### Status of the search among crystals of three elements for a wanted refractive index

I have 11 crystals of three elements to choose from, and I want one with a refractive index of 2.163 within 0.050. I compute the refractive index for one candidate at a time, with PBEsol in Quantum ESPRESSO. Earlier calculations already provide the band gap of each candidate. I list these values here.

| candidate | structure | band gap (eV) |
|---|---|---|
| Ca2OsH6 | Fm-3m | 2.646 |
| Li2TiO3 | Immm | 2.133 |
| BeSO4 | I-4 | 7.069 |
| MgSiN2 | Pna2_1 | 4.056 |
| AlAuS2 | R-3m | 1.441 |
| PbClF | P4/nmm | 3.343 |
| B12SbP | R3m | 2.554 |
| CaSb2O6 | P-31m | 2.808 |
| HfGe5N8 | I-4 | 1.442 |
| Si2SnO6 | C2 | 3.327 |
| ZrCoBi | half-Heusler | 1.007 |

Earlier results for crystals of three elements show that those with a larger band gap mostly have a lower refractive index, and I used this to guide my choice.

First I calculated Li2TiO3, and the refractive index is 2.317.

Since the result is too high, I moved to B12SbP, whose band gap is larger at 2.554 eV. The result is 2.819.

For B12SbP the value moved the wrong way, contrary to what the rule of thumb suggests. So the band gap does not decide everything, and I carry on. Since the result is too high, I moved to MgSiN2, whose band gap is larger at 4.056 eV. The result is 2.101.

From a linear estimate over the last two runs, the band gap should be about 3.926 eV. The closest remaining candidate is PbClF at 3.343 eV, which gives 2.190.

This crystal is the one that matches the target of 2.163, so the search is complete.